This search addresses the share of Se replaced by S at which PtSe2 (CdI2 type) attains a mean nearest-neighbour distance of 2.42 Å (tolerance 0.01 Å), using VASP at the rev-vdW-DF2 level. Only the settings 0, 25, 50, 75 and 100 % were accessible to the calculations.

An initial run at 25 % yields 2.48 Å.

This exceeds the target, and with only one run available the direction of change is unknown. A run at 50 % gives 2.46 Å.

Linear estimation based on the last two runs gives a setting of about 100 %. The run at 100 %, the closest available, results in 2.40 Å.

A linear estimate from the last two runs places the target near 83 %, so the closest available setting, 75 %, is used next and yields 2.42 Å.

The target of 2.42 Å is thus met within the tolerance, and no further runs were required.